### On the share of Mg replaced by Ti at which MgB2 (P6/mmm) attains a set heat capacity at 300 K

At which share of Mg replaced by Ti does the heat capacity at 300 K of MgB2 (P6/mmm) come to 14.8 J/(K·mol of atoms), within 0.1 J/(K·mol of atoms)? Calculations with PBEsol, run in VASP, are used to answer this. No settings other than 0, 25, 50, 75 and 100 % are available for runs.

At 50 %, the first result is 15.6 J/(K·mol of atoms). The value is too high, and the direction to go is not yet clear. A second run at 75 % gives 14.9 J/(K·mol of atoms). This result lies within the tolerance, so no further runs are needed. Total: two runs.